The task was to find the biaxial strain in the (001) plane that brought the maximum zone-centre phonon frequency without LO shift of MgZn3O4 (Pmm2) to 658 cm⁻¹, within 1 cm⁻¹. Calculations were done with rigid-ion Morse in LAMMPS 22 Jul 2025. The available runs covered -3, -2, -1 and 0 % and no other settings.

We started at 0 %, which gave 635 cm⁻¹. With the first run at one end of the range and its value too low, the remaining settings all lay on one side. We ran −1 % next and obtained 639 cm⁻¹. Moving further in the same direction, we ran at −3 % and obtained 658 cm⁻¹. It was within the tolerance, so the search stopped there.